For WMoO6 (P4cc) we seek the biaxial strain in the (100) plane that brings its volume per atom to 13.839 Å³, allowing a tolerance of 0.020 Å³. The calculations are run with PBE in CP2K 2026.2. It should be borne in mind that the computations are limited to -1.5, -1, -0.5 and 0 %.

A first calculation at −1 % yields 13.723 Å³.

It is known that stretching a crystal usually gives it more volume. With the present result too low, that points us towards 0 %, and the calculation there gives 13.960 Å³.

The straight line through the last pair of points crosses the target at about −0.51 %, so the next run is at −0.5 %, the nearest setting. It yields 13.834 Å³.

We are within the tolerance, so the search is complete.

Collecting the runs together in the order in which they were made gives the following table.

```
strain (%),volume per atom (Å³)
-1,13.723
0,13.960
-0.5,13.834
```